# SiGeN2O (Cm) and strain along [010] under uniaxial stress: a step-by-step search for a wanted minimum direct gap

Here we search for the strain along [010] under uniaxial stress that brings the minimum direct gap of SiGeN2O (Cm) to 3.066 eV, to within 0.020 eV. Each trial is a calculation with PBE in VASP. Only -3, -1.5, 0, +1.5 and +3 % are available as settings for the runs, and any answer must be chosen from among them.

A first run at -3 % gives us 3.416 eV. Since the first run sat at the edge of the available settings and its value was too high, all remaining candidates lie on one side. Of these, 0 % comes next, and it gives 3.284 eV. We moved the right way, but the target has not been reached yet. The next run, further on at +3 %, gives 3.077 eV. That result is close enough to the target, 3.066 eV, and the search ends after three runs.